The shear strain between [001] and [110] required for a prescribed minimum direct gap in Zn2CdTe3 (I-4m2)

At which shear strain between [001] and [110] does Zn2CdTe3 (I-4m2) attain a minimum direct gap of 0.83 eV within 0.01 eV? I address this question with PBEsol in VASP. The settings available to me were 0, +1.5, +3 and +4.5 %, and I have no results in between.

I start at 0 % and obtain 0.94 eV. My first result, obtained at one limit of the settings, exceeded the target. With only one direction left to explore, I ran +3 % next and obtained 0.88 eV. The last two runs, joined by a straight line, put the target at roughly +5.5 %. At +4.5 %, the nearest available setting, I find 0.83 eV. This matches the target of 0.83 eV within the tolerance, so I stopped the search after three runs.